Identifying, among crystals that contain phosphorus, a crystal with the required width of the top valence band

Calculations with the unnamed plane-wave code, using PBE, are performed candidate by candidate in order to find which of 10 crystals that contain phosphorus has a width of the top valence band of 0.75 eV, within 0.10 eV.

For each candidate the volume per atom has been computed before, and the results are set out here.

| candidate | structure | volume per atom (Å³) |
|---|---|---|
| InP | Pm-3n | 32.88 |
| YP | zinc blende | 31.10 |
| BP | zinc blende | 11.76 |
| GaP | zinc blende | 20.87 |
| AlP | P6_422 | 18.60 |
| CdSiP2 | chalcopyrite | 21.67 |
| InP | zinc blende | 26.46 |
| AlP | zinc blende | 20.88 |
| ZnSnP2 | chalcopyrite | 23.24 |
| ZnSiP2 | chalcopyrite | 19.34 |

Which candidate to try is decided with reference to crystals that contain phosphorus, for which earlier work shows that a larger volume per atom is mostly accompanied by a smaller width of the top valence band.

First in line is AlP (zinc blende), with a calculated width of the top valence band of 2.72 eV. This is too high, so a crystal with a larger volume per atom is taken next: YP, whose volume per atom is 31.10 Å³. It gives 0.81 eV. As the value lies within the tolerance of the target, this crystal is the one sought, found after two runs.